Effective electron mass among crystals that contain gallium

Goal: among 12 crystals that contain gallium, find one with an effective electron mass of 0.08 mₑ, within 0.02 mₑ. Effective electron mass is calculated one candidate at a time with PBE in Quantum ESPRESSO.

Minimum direct gap of the candidates, from earlier calculations:

```
candidate          minimum direct gap (eV)
Al2GaIn3N6 (P3m1)                     0.35
AlGa2P3O12 (C2)                       4.77
LaYGa2O6 (R32)                        3.57
GaIn5P6 (P3m1)                        0.36
Al7GaN8 (P3m1)                        3.37
AlGaInN3 (Cc)                         1.59
GaP (wurtzite)                        1.29
Ga2InAsP2 (I-4m2)                     0.52
Sc3GaN4 (R-3m)                        1.59
AlGaBSb3 (C222_1)                     0.51
ScGaO3 (Cm)                           2.82
Al6GaP7 (R3m)                         2.12
```

Earlier results for crystals that contain gallium show that a larger minimum direct gap mostly comes with a larger effective electron mass. This guides the choice of candidate.

Starting point Sc3GaN4, result 0.35 mₑ. This is too high, so a crystal with a smaller minimum direct gap comes next: GaIn5P6, whose minimum direct gap is 0.36 eV. It gives 0.05 mₑ. The last two points, joined by a straight line, reach the target at minimum direct gap ≈ 0.48 eV. Next AlGaBSb3 (0.51 eV): 0.07 mₑ. This crystal meets the target within tolerance. The search stops here.